For Zr4Co7Ge6 (Im-3m), runs with revPBE in the unnamed code were used to locate the strain along [001] under uniaxial stress that gives a volume per atom of 14.65 Å³ ± 0.01 Å³. Calculations are available only at the following settings: -0.5, 0, +0.5 and +1 %.

The run at 0 %, the first of the series, gives 14.62 Å³. As stretching a crystal usually gives it more volume, and the value obtained so far was too low, the search continued with +1 %. The result was 14.69 Å³. A straight line through the last two runs reaches the target at about +0.43 %. The nearest available setting is +0.5 %, which gives 14.65 Å³. This is within the tolerance, and the search ends here.